### Search over the pressure for a target volume per atom of ScNi2 (cubic Laves)

I wanted to know at which pressure the volume per atom of ScNi2 (cubic Laves) would come to 12.59 Å³, within 0.04 Å³. This was worked out with r2SCAN+rVV10 calculations in VASP 6.6.1. Runs were possible only at the settings 0, 2.5, 5 and 10 GPa, so the calculations were limited to these values.

The first setting tried was 5 GPa, and the result was 12.91 Å³.

At this point the value was too high. From physics, pressure lowers the volume per atom. Following this, 10 GPa was run next and gave 12.57 Å³.

The result was within the tolerance, and the search ended here after two runs.

From an interpolation between the runs, exactly 12.59 Å³ would be reached at about 9.71 GPa.